### Picking, from crystals of space group Cmmm that contain fluorine, a crystal with a chosen formation energy

Problem: which of 10 crystals of space group Cmmm that contain fluorine has a formation energy of -2.5954 eV/atom, within 0.0600 eV/atom? The formation energy is calculated for one candidate at a time with PBEsol in VASP 6.6.1.

The candidates, with their known mean atomic mass, are:

| candidate | mean atomic mass (u) |
|---|---|
| AlCuF4 | 28 |
| ZnCuF4 | 34 |
| InAsF4 | 44 |
| K2YTe2F | 74 |
| YAg2Te2F | 96 |
| MgCdF4 | 35 |
| MnCrN2F2 | 29 |
| Li2YTe2F | 63 |
| Na2YTe2F | 68 |
| Rb2YTe2F | 89 |

Among crystals of space group Cmmm that contain fluorine, earlier results show that the formation energy is mostly higher where the mean atomic mass is higher. This rule guides the search. The first candidate is ZnCuF4, whose formation energy comes out as -1.8717 eV/atom. Too high, then. Next is AlCuF4, whose mean atomic mass of 28 u is lower, and it yields -2.5558 eV/atom. Here we have found the crystal in question, and no further run is needed.